Suppose we want the lattice parameter a of Ga2TeSe (single layer) to be 3.9220 Å, within 0.0040 Å. At which share of Se replaced by S does this happen? We find out through calculations with PBE, run in the unnamed plane-wave code. Only 0, 33.3, 66.7 and 100 % are available as settings for the runs, and any answer must be chosen from among them.

The first run is made at 100 % and gives a value of 3.8962 Å. Since the first run sat at the edge of the available settings and its value was too low, all remaining candidates lie on one side. Of these, 33.3 % comes next, and it gives 3.9517 Å.

A linear estimate from the last two runs points to roughly 69 %. The nearest setting we can use is 66.7 %, which gives 3.9235 Å. This is close enough to 3.9220 Å to count as a match, so no further runs are needed. In total we made three runs.